Identification of a crystal with a specified band gap among crystals that contain oxygen

This record covers a search among 12 crystals that contain oxygen for a band gap of 3.57 eV within 0.30 eV. The band gap of each candidate was calculated individually, using HSE06+D3(BJ) in VASP. All calculations used structures previously relaxed at the PBEsol level. For all candidates, the mean atomic mass was available beforehand, as listed below.

| candidate | structure | mean atomic mass (u) |
|---|---|---|
| Na7AgO4 | R-3m | 28 |
| Mg3ZnO4 | R-3m | 25 |
| BeSO4 | I-4 | 18 |
| SiGeO4 | Pmn2_1 | 27 |
| GeO2 | rutile | 35 |
| SiGeO4 | I4_1md | 27 |
| CuO | P4_2/mmc | 40 |
| BaSrCu4O4 | I-4m2 | 54 |
| CaO | rock salt | 28 |
| SiO2 | I4_1/amd | 20 |
| Mg2SiO4 | spinel | 20 |
| In2O3 | P3_121 | 56 |

For crystals that contain oxygen, earlier results indicated that the band gap was mostly smaller where the mean atomic mass was higher. The search made use of this.

The initial candidate, Mg2SiO4, yielded a band gap of 6.81 eV.

To bring the value down, a higher mean atomic mass was needed. GeO2, at 35 u, was calculated and returned 3.54 eV.

This crystal satisfied the criterion, and the search was closed.